## Screening crystals of space group R-3m that contain silicon for a specified density of states near the Fermi level

Sought: one of 13 crystals of space group R-3m that contain silicon with a density of states near the Fermi level of 0.27 states/eV per atom, within 0.01 states/eV per atom. Candidates are calculated one at a time with PBE in SIESTA 5.4.2. Before these calculations, each structure was relaxed with PBEsol. For all candidates the mean atomic mass is known and listed below.

| candidate | mean atomic mass (u) |
|---|---|
| TiNiSi4 | 36.5 |
| Li4InAgSi2 | 38.3 |
| TiRuSi4 | 43.5 |
| LaPd2Si | 95.0 |
| MoSiN2 | 38.0 |
| LaPt2Si | 139.3 |
| NiPdSi4 | 46.2 |
| HfNiSi4 | 58.3 |
| ZrNiSi4 | 43.7 |
| MgSi2 | 26.8 |
| LaCo2Si | 71.2 |
| NiRuSi4 | 45.4 |
| NbNiSi4 | 44.0 |

Among crystals of space group R-3m that contain silicon, those with a higher mean atomic mass have mostly had a higher density of states near the Fermi level in earlier results, and the search uses this.

MoSiN2 is calculated first and gives 0.32 states/eV per atom. Too high. Next is a crystal with a lower mean atomic mass: MgSi2, at 26.8 u. It gives 0.27 states/eV per atom. That is close enough to the target, and this crystal is the one looked for.